# Searching crystals that contain tin for a given bulk modulus

We seek, among 12 crystals that contain tin, a crystal whose bulk modulus is 49.5 GPa, to within 3.0 GPa. Candidates are calculated one after another with PET-OMat-S in UPET 0.3.1. The table below lists the volume per atom of each candidate, as known from earlier calculations.

\begin{tabular}{lr}
\hline
candidate & volume per atom (Å³) \\
\hline
SiSn (R-3m) & 27.60 \\
Li2La2Si2Sn (Cmc2\_1) & 22.87 \\
GeSnAsP (Cm) & 22.00 \\
SrSnBi2O6 (Fm-3m) & 16.70 \\
GeSnC14 (P-42m) & 7.65 \\
ZnSnTeC (I2\_12\_12\_1) & 22.41 \\
CuAgAu2Sn2 (Immm) & 19.83 \\
Co3PtSnS2 (R-3m) & 15.03 \\
Sn2TeSe (R-3m) & 30.20 \\
ZnSn3S4 (Pm-3m) & 23.16 \\
Ag2SnTe3 (Cmc2\_1) & 34.52 \\
CdSnTeSe (P3m1) & 35.48 \\
\hline
\end{tabular}

Among crystals that contain tin, a larger volume per atom has in earlier results mostly gone together with a lower bulk modulus. The search draws on this tendency. For CdSnTeSe, the first candidate, the calculation yields 27.0 GPa. The result falls short of the target. We therefore turn to Sn2TeSe, whose volume per atom of 30.20 Å³ is smaller. Its value is 43.0 GPa. A straight line through the last two results puts the target at a volume per atom of about 28.05 Å³. Among the remaining candidates, SiSn comes nearest with 27.60 Å³, and it gives 47.7 GPa. SiSn meets the target of 49.5 GPa with 47.7 GPa, after three runs.